**Screening single layers that contain sulfur for a given electron affinity**

I search 16 single layers that contain sulfur for an electron affinity of 4.312 eV ± 0.070 eV, calculating one candidate after another with PBEsol in GPAW.

Known band gaps from earlier calculations, one per candidate:

| candidate | band gap (eV) |
|---|---|
| Zr3TeSeS4 | 0.512 |
| TaSeSI2 | 1.327 |
| ZrTi2S6 | 0.206 |
| AlIn5TeSe3S2 | 1.454 |
| Bi2Sb2Te5S | 0.607 |
| Sc2Se2S | 1.101 |
| CdSnAs2S6 | 1.046 |
| Zr2SeS3 | 0.656 |
| ZrHf2Se4S2 | 0.490 |
| HgPSe2S | 1.458 |
| Ga3Tl3Se4S2 | 1.181 |
| ZrSnSe2S2 | 0.000 |
| SiS2 | 1.570 |
| Sc2Ge2S5 | 0.845 |
| FePS3 | 0.000 |
| ZrHfSe3S | 0.356 |

I rely on a trend from earlier results for single layers that contain sulfur: those whose band gap is larger mostly have an electron affinity that is smaller.

My first run is for Bi2Sb2Te5S. The electron affinity is 4.450 eV. Too high. I pick Zr2SeS3, with a larger band gap of 0.656 eV, and get 5.356 eV. The run for Zr2SeS3 goes against the tendency. Other factors besides the band gap matter. To bring the result down, a crystal with a larger band gap is needed, and HgPSe2S, with a band gap of 1.458 eV, gives 4.345 eV. That puts it within the tolerance of the target, so this is the crystal sought, found after three runs.